## Finding a crystal with a given maximum zone-centre phonon frequency without LO shift among crystals of space group Imm2

We look for a crystal with a maximum zone-centre phonon frequency without LO shift of 664.46 cm⁻¹, within 10.00 cm⁻¹, among 11 crystals of space group Imm2. Each candidate is calculated separately with PET-OMat-S, using UPET. For each candidate, the mean nearest-neighbour distance has been computed before. The following table lists these values.

| candidate | mean nearest-neighbour distance (Å) |
|---|---|
| Cd2PbSe2S | 2.66 |
| Al7As2P3N2 | 2.23 |
| Mg5TeSe3S | 2.59 |
| Al3Sb2As | 2.56 |
| MgZn3CdSe5 | 2.52 |
| Ta2Nb2VC5 | 2.19 |
| TiTaVGe3 | 2.55 |
| Mg2HgTe3 | 2.83 |
| Mg4CdSe4S | 2.57 |
| AlIn4P5 | 2.50 |
| CoCuAg | 2.59 |

In earlier results for crystals of space group Imm2, candidates with a larger mean nearest-neighbour distance have mostly had a lower maximum zone-centre phonon frequency without LO shift. This is used here to narrow the choice.

The first calculation, for TiTaVGe3, yields a maximum zone-centre phonon frequency without LO shift of 286.92 cm⁻¹. Since the last result is too low, Ta2Nb2VC5 is chosen next for its smaller mean nearest-neighbour distance of 2.19 Å. The calculation gives 664.89 cm⁻¹. Its result matches the target of 664.46 cm⁻¹ within the tolerance, so the search stops after two runs with this crystal.